This workflow searches 11 crystals that contain aluminium for a density of 3.87 g/cm³, accepting results within 0.10 g/cm³. Each candidate is calculated in turn with PBE+D3(BJ) in GPAW 26.7.0.

The table below gives the known mean atomic mass of every candidate.

```
candidate,structure,mean atomic mass (u)
AlGa3Sb2P2,Amm2,68
MgAl2H8,P-3m1,8
AlGa2In5Te3Se5,Pm,95
Al3B3SbP2N3,P-62m,28
VAlAs2I2,Amm2,80
Al2BAs2P,Imm2,41
AlGa2InS6,Cm,47
AlGaS3,Pmn2_1,39
Al3As2P,I-4m2,44
AlInO3,P6_3/mmc,38
AlHO2,Pmn2_1,15
```

The search draws on a trend seen in earlier results for crystals that contain aluminium, where a higher mean atomic mass mostly comes with a higher density. For the first candidate, VAlAs2I2, the result is 5.28 g/cm³. The result lies above the target. We therefore move to a lower mean atomic mass and try AlGa2InS6 (47 u), which gives 3.86 g/cm³. That matches the target within the tolerance, and the search stops.